# Target minimum direct gap: a search among crystals that contain zinc

Among 16 crystals that contain zinc, we look for one whose minimum direct gap lies within 0.2 eV of 2.5 eV. The calculations use GPAW 26.7.0 at the HSE06@PBE level, one candidate at a time. All structures were first relaxed with PBEsol and then used unchanged in the calculations. Each candidate's mean atomic mass has already been determined and is shown in the following table.

```
candidate             mean atomic mass (u)
ZnSiO3 (R3c)                            28
ZnWO4 (F-43m)                           52
LiZnP (half-Heusler)                    34
Zn3CdO4 (P-43m)                         47
MgZnTl2H6 (Fm-3m)                       50
Mg3ZnSeS3 (Pmm2)                        39
ZnSe (P4_2/mnm)                         72
Ca2MgZnI2N2 (Cmm2)                      56
MgZn2O3 (R3)                            34
Mg3Zn2CdO6 (Cm)                         34
Zn3CdTeS3 (P3m1)                        67
Ta2ZnO6 (C2)                            58
Zn6TeS5 (P3m1)                          57
Zn5TeSe2S2 (Imm2)                       68
MgZnSi2O6 (R3)                          24
ZnCdGeSnO6 (R3)                         47
```

For crystals that contain zinc, earlier calculations indicate that a smaller minimum direct gap mostly accompanies a higher mean atomic mass. The candidates are ranked accordingly. The first candidate is ZnSiO3, with a calculated minimum direct gap of 5.7 eV. Since the value is too high, ZnWO4 is tried next because of its higher mean atomic mass of 52 u. Its result is 6.7 eV. The rule of thumb fails for ZnWO4, whose result lies further from the target. The mean atomic mass alone does not decide the outcome, and the search carries on. As the value exceeds the target, a crystal with a higher mean atomic mass is chosen next. This is ZnSe, at 72 u, and the result is 2.5 eV. As this falls within the tolerance, the search ends with this crystal after three runs.